The task is to find the strain along [0001] under uniaxial stress at which the band gap of InAlN2 (P3m1) reaches 0.90 eV, within 0.01 eV. PBE+D3 calculations in CP2K provide the answer. The crystal structures come from an earlier relaxation with PBE. The available runs cover 0, +1, +2 and +3 % and no settings in between.

A first calculation at +3 % returns 0.63 eV.
Because the first run sits at an end of the range and falls short, the search continues on the one remaining side. Setting +1 % follows and yields 0.81 eV.
The straight line through the two latest runs hits the target at about 0.0 %. We take 0 %, the nearest setting, and obtain 0.89 eV.
This is close enough to 0.90 eV to meet the tolerance, so no further runs follow.